Matching a wanted bulk modulus within a set of crystals that contain lead

The question was which of 13 crystals that contain lead had a bulk modulus of 181 GPa, within 7 GPa. The bulk modulus was calculated with LDA in VASP, one candidate at a time. Previous calculations supplied the volume per atom of all candidates, which are set out in the following table.

| candidate | volume per atom (Å³) |
|---|---|
| PbTiO3 (cubic perovskite) | 11.77 |
| Pd3Pb (Cu3Au type) | 16.07 |
| Cs2SnPbI6 (Pmc2_1) | 40.76 |
| Si2Pb3C (I-4m2) | 25.06 |
| OsPb (P2_13) | 18.48 |
| BePbN2 (I-42d) | 11.64 |
| CdPbTeSe (R3m) | 26.86 |
| Pb3TeSeS (P3m1) | 28.31 |
| BaHf2PbO6 (P4/mmm) | 13.80 |
| Mg2Pb (antifluorite) | 25.64 |
| CsPbBrCl2 (P4/mmm) | 35.47 |
| NbAlPb2O6 (P4/mmm) | 11.86 |
| SiPbO3 (cubic perovskite) | 9.97 |

For crystals that contain lead, earlier work had found that the bulk modulus tended to be lower when the volume per atom was larger. This served as a guide in choosing candidates. Starting with SiPbO3, the calculation gave 236 GPa. The result exceeded the target, and a candidate with a larger volume per atom was chosen, Pd3Pb at 16.07 Å³. This gave 178 GPa. With this, the crystal in question had been found, and the search concluded.